Problem: at which pressure does the lattice parameter b of SrSc2HfO6 (Imm2) reach 7.636 Å, within 0.010 Å? Calculations with PBEsol in the unnamed code answer this. Only the following settings are available for calculation: 0, 4, 8 and 16 GPa.

Starting at 0 GPa gives 7.933 Å. The last result is too high, and pressure usually shortens the lattice parameters. Accordingly, 4 GPa is tried next. It yields 7.843 Å. A straight line through the last two runs reaches the target at about 13.2 GPa. The nearest available setting is 16 GPa, which gives 7.639 Å. The result lies within the tolerance, and the search stops here, after three runs.

For reference, the runs are tabulated here in the order in which they were carried out.

| pressure (GPa) | b (Å) |
|---|---|
| 0 | 7.933 |
| 4 | 7.843 |
| 16 | 7.639 |